This memo describes a search among 9 crystals that contain lutetium for one with a heat capacity at 300 K of 18.0 J/(K·mol of atoms), within 0.3 J/(K·mol of atoms). Candidates are calculated one by one with PBEsol in VASP 6.6.1.

For all candidates, the mean atomic mass is available in advance, as given in the following table.

| candidate | structure | mean atomic mass (u) |
|---|---|---|
| LuTlS2 | R-3m | 110.87 |
| LuPt3 | Cu3Au type | 190.05 |
| LuBSe3 | R-3c | 84.54 |
| LuTlTe2 | R-3m | 158.64 |
| LuTlSe2 | R-3m | 134.32 |
| LuY2B6 | R-3m | 46.40 |
| LuTi3H8 | Pm-3m | 27.22 |
| Lu2VPO8 | I-4m2 | 46.65 |
| LuPd | CsCl type | 140.69 |

Previous results for crystals that contain lutetium suggest that a higher mean atomic mass is mostly accompanied by a higher heat capacity at 300 K. The next candidate is chosen on this basis.

1. The initial candidate is LuPd, which gives 25.5 J/(K·mol of atoms).
2. With the result too high, a candidate with a lower mean atomic mass is selected, namely Lu2VPO8 at 46.65 u. It yields 17.8 J/(K·mol of atoms).

This is the crystal in question, and no further candidates are examined.